At what share of I replaced by H does NaI (rock salt) reach a maximum zone-centre vibration frequency of 229.0 cm⁻¹, to within 40.0 cm⁻¹? Calculations with PET-OMAD-S in UPET answer this. The runs are restricted to 0, 25, 75 and 100 %. No other settings can be used.

The first run, at 100 %, gives 833.9 cm⁻¹.

The first setting tried sits at the edge of the range, and the result was too high. Only settings on one side are left to try. 75 % comes next and yields 489.3 cm⁻¹.

Right direction, not far enough: the next run goes on to 0 % and gives 120.2 cm⁻¹.

From a straight line through the last two runs, the target should lie near 22 %. A run at 25 %, the nearest setting on offer, gives 249.5 cm⁻¹.

The result lies within the tolerance, which ends the search after four runs.

All of the runs above are collected in the following table, in the order in which they were made.

<table>
<tr><th>share replaced (%)</th><th>max. vibration at Γ (cm⁻¹)</th></tr>
<tr><td>100</td><td>833.9</td></tr>
<tr><td>75</td><td>489.3</td></tr>
<tr><td>0</td><td>120.2</td></tr>
<tr><td>25</td><td>249.5</td></tr>
</table>